To find the strain along [010] under uniaxial stress at which the volume per atom of Ta3AgW4 (Pm) is 17.07 Å³, within 0.01 Å³, I ran a series of calculations with PBE in VASP. The settings open to us are -0.5, 0, +0.5 and +1 %, and no other values can be run.

The first setting was +0.5 %, with a result of 17.04 Å³.

The value so far was too low, and since stretching a crystal usually gives it more volume, the next setting had to lie on the side that corrects this. I chose +1 %, which gave 17.07 Å³. Since this lies within the tolerance, the search was complete after two runs.